Target elastic constant C12 for TiC (rock salt): a search over pressure

The question addressed is which pressure gives TiC (rock salt) an elastic constant C12 of 126.7 GPa to within 0.9 GPa. The answer comes from a series of PBEsol calculations in VASP. No runs can be made between the listed settings, which are 0, 3, 6 and 12 GPa.

The first run, at 0 GPa, gives 122.2 GPa. With the starting setting at the edge of what is available and its result below the target, the search can only proceed in one direction. It moves to 3 GPa, where the calculation returns 126.8 GPa. With this, the target of 126.7 GPa is met within the tolerance, and no further runs are needed.